This search covers 12 crystals of space group P-4m2. The target is a minimum optical phonon frequency of 143.05 cm⁻¹, within 4.00 cm⁻¹. LDA calculations in SIESTA 5.4.2 are run for one candidate at a time.

The bulk modulus of each candidate is known from earlier calculations. The values are listed below.

| candidate | bulk modulus (GPa) |
|---|---|
| SnPbC2 | 110.3 |
| GaBP2 | 122.1 |
| AlTlSb2 | 46.8 |
| GaInN2 | 160.9 |
| FeCoTe2 | 50.8 |
| In2BiAs | 47.5 |
| GePbC2 | 131.8 |
| LiAgGeN2 | 120.2 |
| CdCuO2 | 151.8 |
| ZnCdO2 | 138.1 |
| GaInAs2 | 65.0 |
| Al2BiAs | 57.4 |

Within crystals of space group P-4m2, the bulk moduli and minimum optical phonon frequencies from earlier results mostly rise together. A higher bulk modulus thus points to a higher minimum optical phonon frequency. This guides which candidate is tried next.

First, GePbC2 is calculated. The result is 134.09 cm⁻¹.

The result falls short of the target. So we choose ZnCdO2, whose bulk modulus is higher at 138.1 GPa. Its result is 91.51 cm⁻¹.

ZnCdO2 does not follow the rule of thumb. Its result lies further from the target, so other factors besides bulk modulus matter. Since the result is below the target, I moved to a higher bulk modulus and took GaInN2 (160.9 GPa), which gave 143.91 cm⁻¹.

This crystal meets the requirement. The search ends after three runs.